Which crystal, of 11 crystals that contain oxygen, reaches a maximum zone-centre phonon frequency without LO shift of 1009.03 cm⁻¹, within 20.00 cm⁻¹? Candidates are calculated singly with PET-OMat-S in UPET. Known values of the mean nearest-neighbour distance, from earlier calculations:

```
candidate	structure	mean nearest-neighbour distance (Å)
HfZnFe2O6	R3	2.003
ZrSiO4	F-43m	1.689
Al3Fe3S4O4	R3m	2.042
Ag2SiPbO4	P-6m2	2.050
ScNbO4	P-4m2	2.027
VPb2AsO6	P4/mmm	2.116
TiTaO4	P-4m2	1.997
NbBiO4	Cmmm	2.069
NiCu2WO6	R3	1.981
Ta3SbO10	Pmm2	1.944
W3MoO12	P4	1.868
```

Earlier results for crystals that contain oxygen suggest that a larger mean nearest-neighbour distance usually comes with a lower maximum zone-centre phonon frequency without LO shift. The search uses this.

1. Al3Fe3S4O4 comes first. Its maximum zone-centre phonon frequency without LO shift is 721.48 cm⁻¹.
2. That is too low, so the next candidate has a smaller mean nearest-neighbour distance: W3MoO12, at 1.868 Å. It gives 1004.54 cm⁻¹.

This is the crystal that was looked for, so the search ends.